This section searches 14 crystals that contain ruthenium for one with a mean nearest-neighbour distance of 2.553 Å, to within 0.030 Å. Candidates are calculated one at a time with HSEsol in the unnamed code. The mean atomic mass of every candidate is already known and is listed in the following table.

```json
[
  {"candidate": "Al3NiCuRu (Amm2)", "mean atomic mass (u)": 50.71},
  {"candidate": "Nb2Ru (I4/mmm)", "mean atomic mass (u)": 95.63},
  {"candidate": "RuMo2 (I4/mmm)", "mean atomic mass (u)": 97.66},
  {"candidate": "Ta2NbRuN4 (Pmm2)", "mean atomic mass (u)": 76.49},
  {"candidate": "Sr2ScRuO6 (Fm-3m)", "mean atomic mass (u)": 41.73},
  {"candidate": "Sr2TiRuO6 (Fm-3m)", "mean atomic mass (u)": 42.02},
  {"candidate": "Al3NiCuRu (P4mm)", "mean atomic mass (u)": 50.71},
  {"candidate": "PtRu3 (Cu3Au type)", "mean atomic mass (u)": 124.57},
  {"candidate": "RuMo (Pmma)", "mean atomic mass (u)": 98.51},
  {"candidate": "Ca2ScRuO6 (Fm-3m)", "mean atomic mass (u)": 32.22},
  {"candidate": "Ta2Ru (I4/mmm)", "mean atomic mass (u)": 154.32},
  {"candidate": "Ba2ScRuO6 (Fm-3m)", "mean atomic mass (u)": 51.67},
  {"candidate": "AlRu (CsCl type)", "mean atomic mass (u)": 64.03},
  {"candidate": "TiRu2MoN4 (P3m1)", "mean atomic mass (u)": 50.25}
]
```

Earlier results for crystals that contain ruthenium indicate that a higher mean atomic mass mostly goes together with a larger mean nearest-neighbour distance. The choice of candidates was based on this. The first calculation is made for Al3NiCuRu (P4mm) and gives 2.507 Å. With the result too low, AlRu is chosen next for its higher mean atomic mass of 64.03 u. It gives 2.559 Å. This crystal therefore meets the target of 2.553 Å, and no further candidates need to be examined.